Adjusting strain along [11-20] under uniaxial stress to obtain a given transverse strain for HfCo6Si3Ge3 (P-6m2)

The question is at which strain along [11-20] under uniaxial stress the transverse strain of HfCo6Si3Ge3 (P-6m2) reaches 0.367 %, within 0.040 %. I answer it with MACE-MPA-0 calculations in MACE. I can run the calculations only at the following settings: -1.5, -0.75, +0.75 and +1.5 %.

I start at +0.75 %. The result is −0.182 %.

So far the value is too low. It is known that a crystal that is stretched in one direction usually shrinks across it. I therefore choose −1.5 % as the next setting and obtain 0.384 %.

With this the target is met, and I close the search after two runs.